The question: at which biaxial strain in the (001) plane does the volume per atom of SnO (P4/nmm) reach 16.37 Å³, within 0.06 Å³? Calculations with LDA in SIESTA answer it. Runs are available only at -3, -1.5, 0, +1.5 and +3 %.

The search starts at 0 %, which gives 16.67 Å³. So far the value is too high. We know that stretching a crystal usually gives it more volume. The search therefore moves to −1.5 %. The result is 16.35 Å³. This meets the target within the tolerance. The search took two runs.